**Tuning the minimum direct gap of Cd3TeS2 (Cmc2_1) through the strain along [100] under uniaxial stress**

Using VASP with r2SCAN, we search for the strain along [100] under uniaxial stress at which the minimum direct gap of Cd3TeS2 (Cmc2_1) comes to 1.38 eV within 0.01 eV. We can run calculations at 0, +1.2, +2.4 and +3.6 %, and at no other settings.

A first calculation at 0 % yields 1.44 eV. With the first run already at an end of the range and its value too high, there was just one direction left to go. Moving that way to +2.4 % gave 1.38 eV. That is within the tolerance, so the search stops here.